Films that contain gallium with a prescribed ionisation energy

The search covers 14 films that contain gallium, with an ionisation energy of 6.59 eV, within 0.03 eV, as the aim. One candidate at a time is calculated with PBEsol in VASP. For each candidate the mean nearest-neighbour distance is known from earlier calculations and appears in the following table.

| candidate | crystal structure | film | mean nearest-neighbour distance (Å) |
|---|---|---|---|
| Ga2InSb3(100) | Imm2 | 8.8 Å | 2.6716 |
| AlGa2P2N(11-20) | P3m1 | 7.3 Å | 2.1152 |
| Ga2InP3(100) | I-4m2 | 3.9 Å | 2.3219 |
| AlGaSbP(11-20) | P3m1 | 12.3 Å | 2.4257 |
| Al2GaAs3(010) | Imm2 | 6.0 Å | 2.4503 |
| Ga2PN(11-20) | P3m1 | 5.3 Å | 2.0022 |
| AlGa4As3P2(11-20) | R3m | 5.9 Å | 2.3833 |
| AlGa2AsP2(11-20) | P3m1 | 9.8 Å | 2.3548 |
| Ga2In2SbAs3(11-20) | R3m | 6.4 Å | 2.5382 |
| AlGaInAs3(100) | – | 8 Å, As at the surface | 2.4768 |
| ScGaO3(001) | Pnma | 7.5 Å | 1.9602 |
| GaIn2P3(010) | Imm2 | 18.2 Å | 2.4226 |
| AlGaAsN(11-20) | P3m1 | 7.0 Å | 2.0120 |
| AlGaAsP(11-20) | – | 8 Å, P at the surface | 2.3750 |

Earlier results for films that contain gallium show that those with a larger mean nearest-neighbour distance mostly have a lower ionisation energy. The choice of candidate follows this rule.

The calculation for Ga2InSb3(100), taken first, yields 4.55 eV.

This result is too low, so a crystal with a smaller mean nearest-neighbour distance is taken next: ScGaO3(001), with a mean nearest-neighbour distance of 1.9602 Å. It gives 6.59 eV.

The result meets the target of 6.59 eV within the tolerance, so this is the crystal sought.